We search 13 crystals that contain silicon for a Young's modulus of 118.7 GPa within 9.0 GPa. The Young's modulus of each candidate is calculated separately with MACE-MPA-0 in MACE.

Earlier calculations provide the volume per atom for every candidate. The following table collects these values.

| candidate | structure | volume per atom (Å³) |
|---|---|---|
| SiGeSn2 | P2_1/m | 28.1 |
| Si3Ge3SnC | Amm2 | 20.1 |
| SiGe4Sn | P2_1 | 24.6 |
| HfSiN2O | Cc | 15.2 |
| La4Mn3RuSi4 | Pmm2 | 21.2 |
| SiGe | Pmc2_1 | 21.7 |
| HgSiAsN | P3m1 | 19.3 |
| Cs4Na3LiSi2O8 | P1 | 18.6 |
| Ti2VSi4Ge2 | C222 | 14.2 |
| HfTiSi8C10 | Cm | 11.3 |
| VFeSi2 | P2_1 | 12.0 |
| VW2Si5Ge | Cm | 13.5 |
| Ti4Co7Si6 | Im-3m | 12.2 |

Earlier results are available for crystals that contain silicon. They show that the Young's modulus mostly falls as the volume per atom rises, so a larger volume per atom points to a lower Young's modulus. This guides the selection. Starting with SiGeSn2, the result is 50.5 GPa. Since the value is too low, SiGe4Sn is taken next for its smaller volume per atom of 24.6 Å³. The result is 88.4 GPa. The last two results, joined by a straight line, point to a volume per atom of about 21.8 Å³. SiGe is nearest among those left (21.7 Å³) and gives 112.4 GPa. This crystal meets the target within the tolerance. The search is complete.